I want to find which of 9 crystals that contain tantalum has an effective electron mass of 0.593 mₑ, within 0.050 mₑ. I calculate the effective electron mass for one candidate at a time with LDA in VASP. Here is the minimum direct gap of each candidate, as known from earlier work:

```
candidate	minimum direct gap (eV)
Na2TaNbO6 (Amm2)	3.71
BaNaZrTaO6 (F-43m)	2.64
YTaSi2O8 (I-4m2)	3.69
Ba2TaBiO6 (I4/m)	2.52
Ta3SbO10 (Pmm2)	2.13
K2TaSbO6 (P4/mmm)	1.64
TaNbAg2O6 (R-3)	1.39
TaNbAl2O8 (I-4m2)	3.50
Na2TaNbO6 (R3)	2.72
```

From what I have seen before for crystals that contain tantalum, the minimum direct gap and the effective electron mass tend to rise together. I pick candidates on that basis.

Starting with Na2TaNbO6 (Amm2), I get an effective electron mass of 2.027 mₑ. The result is above the target, so I picked Ta3SbO10, with a smaller minimum direct gap of 2.13 eV. Result: 0.614 mₑ. Close enough to 0.593 mₑ. This is the one.